## On the pressure at which WSeS (P-6m2) attains a prescribed maximum zone-centre phonon frequency without LO shift

The question is at which pressure the maximum zone-centre phonon frequency without LO shift of WSeS (P-6m2) reaches 428.52 cm⁻¹, to within 1.00 cm⁻¹. Calculations with the unnamed code at the PBE+D3(BJ) level are used to answer it. Calculations are, however, available only at 0, 1.5, 3 and 4.5 GPa, so the answer must be drawn from these settings alone.

The first run, at 1.5 GPa, gives 431.71 cm⁻¹. This is too high, and a single run does not show in which direction to proceed, so a second run is made at 4.5 GPa. It gives 440.87 cm⁻¹. On a linear estimate, the target should be met at approximately 0.5 GPa. The closest setting on offer is 0 GPa, and there the result is 426.66 cm⁻¹. Although the target of 428.52 cm⁻¹ is bracketed by the results for 0 GPa and 1.5 GPa, two neighbouring settings, it is not matched within the tolerance by either. The best available is 0 GPa, at 426.66 cm⁻¹. A linear estimate places the target at about 0.6 GPa.